Question: at which strain along [100] under uniaxial stress does the band gap of Sr2In2O5 (Ima2) reach 1.158 eV, within 0.004 eV? Answered with TPSS calculations in VASP. Before the calculations, each structure was relaxed using r2SCAN. Runs are limited to -0.8, 0, +0.8 and +1.6 %.

Starting at 0 %, the result is 1.131 eV.

The value is below the target, and the direction is not yet known. Second run at +0.8 % gives 1.103 eV.

Drawing a straight line through the last two results gives about -0.77 %. -0.8 % is the nearest setting and yields 1.159 eV.

That lies close enough to the target of 1.158 eV, and the search stops here after three runs.